Tuning the density of InBPN (P3m1) by share of In replaced by Ga

Using UPET with PET-MAD-S 1.6, runs at several values of the share of In replaced by Ga are made until the density of InBPN (P3m1) is within 0.050 g/cm³ of 4.768 g/cm³. Runs are available only at the following settings: 0, 33.3, 66.7 and 100 %.

The first run, at 100 %, gives 4.423 g/cm³. Since the first value, taken at one end of the available settings, was too low, the remaining candidates all lie on a single side. Next comes 33.3 %, and it gives 4.913 g/cm³. A straight line through the last two runs reaches the target at about 53 %. The nearest available setting is 66.7 %, which gives 4.687 g/cm³. Between 33.3 % and 66.7 % there is no available setting, and neither of them comes within the tolerance of the target. The target, 4.768 g/cm³, still lies between their two results. The closer of the pair is 66.7 %, at 4.687 g/cm³, and a straight-line estimate places the target at about 55 %.

For reference, here are all the runs described above, in the order they were carried out.

```
share replaced (%)  density (g/cm³)
100                           4.423
33.3                          4.913
66.7                          4.687
```